Selecting among crystals of space group P6_3/mmc that contain beryllium by density

Which of 13 crystals of space group P6_3/mmc that contain beryllium has a density of 11.84 g/cm³, within 0.40 g/cm³? To answer this, the density is calculated with PBE in the unnamed code for one candidate after another.

The known mean atomic mass of all candidates is listed below.

\begin{tabular}{lr}
\hline
candidate & mean atomic mass (u) \\
\hline
Be2Se & 32.33 \\
V2Be & 36.97 \\
BeC & 10.51 \\
BeIr3 & 146.42 \\
BeCdO2 & 38.36 \\
Be3Se2O & 33.50 \\
BeH & 5.01 \\
Hf3Be & 136.12 \\
BeAs3 & 58.44 \\
BeBi3 & 158.99 \\
CaBeSe & 42.69 \\
BeSe2 & 55.65 \\
VBe3 & 19.49 \\
\hline
\end{tabular}

Earlier results for crystals of space group P6_3/mmc that contain beryllium show that those with a higher mean atomic mass mostly have a higher density. This guides the choice of candidates. The first candidate is BeIr3, and its density comes out at 18.12 g/cm³. This is too high, so the next candidate has a lower mean atomic mass: BeSe2, whose mean atomic mass is 55.65 u. It gives 4.80 g/cm³. This is too low, so the next candidate has a higher mean atomic mass: Hf3Be, whose mean atomic mass is 136.12 u. It gives 11.91 g/cm³. This crystal meets the requirement, and the search ends here.